I wanted to find the share of Sc replaced by Mg at which the volume per atom of ScAg (CsCl type) reaches 20.325 Å³, within 0.090 Å³, using PBE calculations in VASP. In this setup, runs are possible only at 0, 25, 50, 75 and 100 %.

Starting point: 25 %, result 19.978 Å³. The value is below the target. To find the direction, I tried 50 %, which gave 19.579 Å³. From a straight line through the last two runs I expected the target near 3 %. The run at 0 %, the nearest setting, gave 20.334 Å³. The result lies within the tolerance of the target, so no further runs are needed.

All of the runs above are summarized in the following table, in chronological order.

| share replaced (%) | volume per atom (Å³) |
|---|---|
| 25 | 19.978 |
| 50 | 19.579 |
| 0 | 20.334 |